In this example we have 11 films that contain vanadium and want to find one whose density of states near the Fermi level is 1.3 states/eV per atom, within 0.1 states/eV per atom. The density of states near the Fermi level is calculated for one candidate at a time, using r2SCAN in the unnamed code. Earlier calculations have already provided the mean nearest-neighbour distance for every candidate, as shown in the table below.

\begin{tabular}{lrrr}
\hline
candidate & crystal structure & film & mean nearest-neighbour distance (Å) \\
\hline
VB2(10-11) & P6/mmm & 11.7 Å & 1.884 \\
VP(11-20) & NiAs type & 12.4 Å & 2.336 \\
VMo4Si2Ge(101) & I4/mcm & 4.3 Å & 2.485 \\
TiVC2(110) & P4/mmm & 8.4 Å & 2.050 \\
V4Pd5(001) & I4/mmm & 3.7 Å & 2.442 \\
VNi2(100) & Immm & 5.0 Å & 2.392 \\
Nb2V2CN3(100) & Imm2 & 7.2 Å & 2.032 \\
TiVGe4(110) & F222 & 6.4 Å & 2.505 \\
VW3(010) & Cmmm & 4.4 Å & 2.574 \\
TiVSi4(010) & Amm2 & 3.5 Å & 2.406 \\
VO2(100) & Pnma & 13.9 Å & 1.824 \\
\hline
\end{tabular}

Earlier results for films that contain vanadium show that those with a larger mean nearest-neighbour distance mostly have a higher density of states near the Fermi level as well, and we can use this to guide our choice.

Our first choice is TiVC2(110). Its density of states near the Fermi level turns out to be 0.3 states/eV per atom. That falls short of the target, so we move to a larger mean nearest-neighbour distance and calculate VW3(010) (2.574 Å). The result is 1.2 states/eV per atom. That is close enough to 1.3 states/eV per atom, which makes this crystal the one we wanted. We needed two runs to find it.